This study searches for the pressure that brings the density of SrRuO3 (cubic perovskite) to 6.840 g/cm³, to within 0.010 g/cm³, using PBEsol calculations in the unnamed code. Only the settings 0, 2.5, 5 and 7.5 GPa were available for the runs.

The search begins at 0 GPa, with a result of 6.583 g/cm³.

At this point the result is too low. It is known that pressure raises the density. This points the search toward 5 GPa, where the value is 6.764 g/cm³.

According to a straight line through the previous two runs, the target lies at about 7.1 GPa. At 7.5 GPa, the setting closest to this, the calculation gives 6.844 g/cm³.

The result lies within the tolerance, and the search is complete after three runs.